# Finding the share of Br replaced by S that gives RbBr (rock salt) the wanted lattice parameter a

At which share of Br replaced by S does the lattice parameter a of RbBr (rock salt) reach 6.928 Å, within 0.002 Å? I answer this question with r2SCAN calculations in VASP. For this question, I am limited to 0, 6.25, 12.5 and 25 %.

A run at 6.25 % comes first, and it yields 6.920 Å. Since the result lies below the target and one run says nothing about the direction, I add a run at 0 %, which gives 6.927 Å. That meets the tolerance, and the search is complete.